# Finding the pressure that gives AlAgTe2 (I-42d) a wanted volume per atom

Question: what pressure gives AlAgTe2 (I-42d) a volume per atom of 27.909 Å³, within 0.100 Å³? Runs at several settings with PBEsol in Quantum ESPRESSO 7.5 answer it. The available settings are 0, 1.5, 3 and 4.5 GPa. Runs at other values are not possible.

At 0 GPa the result is 30.003 Å³. The value so far is too high. Since pressure lowers the volume per atom, the next setting should lie on the side that corrects this, so the next run uses 1.5 GPa. It gives 29.182 Å³. From the last two results, a straight line meets the target at roughly 3.8 GPa. The run at 4.5 GPa, the closest available, gives 27.855 Å³. That is close enough to the target 27.909 Å³, and the search ends after three runs.